# Adjusting strain along [111] under uniaxial stress to reach a target minimum direct gap in CdS (zinc blende)

At which strain along [111] under uniaxial stress does CdS (zinc blende) have a minimum direct gap of 0.981 eV, to within 0.006 eV? Calculations with PBEsol in FLEUR are used to answer this. Runs are possible only at the following settings: 0, +1.2, +2.4 and +3.6 %.

A first run at 0 % comes out at 1.001 eV. Starting from an end setting gave a result that is too high. The search therefore proceeds in the one direction left open, to +1.2 %, where the result is 0.969 eV. No available setting gives a result within the tolerance. The target 0.981 eV falls between the results for 0 % and +1.2 %, two neighbours, and +1.2 % comes closest at 0.969 eV. Interpolating in a straight line gives about +0.7 %.